How the pressure sets the volume per atom of Si3GeSnC3 (P3m1)

Our target is a volume per atom of 13.176 Å³ for Si3GeSnC3 (P3m1), within 0.050 Å³, and the setting to vary is the pressure. Each run is a TPSS calculation in VASP. Only certain settings are open to the calculations here, namely 0, 3, 6, 9 and 12 GPa.

The opening run is made at 0 GPa and returns 14.186 Å³. At this point the value is too high. It is well established that pressure lowers the volume per atom, so 3 GPa is the sensible next step. It gives 13.886 Å³. Drawing a straight line through the two most recent results puts the target near 10.1 GPa. We run at 9 GPa, the closest setting on offer, and get 13.374 Å³. If the last two results are joined by a straight line, the target lies at about 11.3 GPa. The nearest setting available, 12 GPa, gives 13.147 Å³. That is within the tolerance, so the search stops here.

Here, for completeness, are all the calculations in the order they were done.

| pressure (GPa) | volume per atom (Å³) |
|---|---|
| 0 | 14.186 |
| 3 | 13.886 |
| 9 | 13.374 |
| 12 | 13.147 |